The question is which of 12 crystals of the Cu3Au type has a lattice parameter a of 3.576 Å within 0.030 Å. To answer it, we calculate the lattice parameter a with PBEsol in VASP 6.6.1, taking the candidates one by one.

As a guide, the following table gives the known mean atomic mass of each candidate.

\begin{tabular}{lr}
\hline
candidate & mean atomic mass (u) \\
\hline
Cu3Pt & 96.43 \\
Fe3Si & 48.91 \\
Zn3W & 95.00 \\
ZnNi3 & 60.36 \\
Fe3Ge & 60.04 \\
Fe3Sn & 71.56 \\
NbCo3 & 67.43 \\
Ag3Bi & 133.15 \\
Ni3Ag & 70.99 \\
CrRh3 & 90.18 \\
AlCo3 & 50.95 \\
Ce3Tl & 156.19 \\
\hline
\end{tabular}

For crystals of the Cu3Au type, earlier results suggest that the mean atomic mass and the lattice parameter a tend to rise together: a higher mean atomic mass mostly comes with a larger lattice parameter a. This helps us choose among the candidates. For the first candidate, Ni3Ag, the lattice parameter a comes to 3.626 Å. This is too high, so a crystal with a lower mean atomic mass is chosen next: ZnNi3, with a mean atomic mass of 60.36 u. It gives 3.523 Å. A linear estimate from the last two results places the target near a mean atomic mass of 65.83 u. Among those left, NbCo3 comes closest with 67.43 u, and the calculation gives 3.583 Å. With this result inside the tolerance, we have found the crystal we were looking for.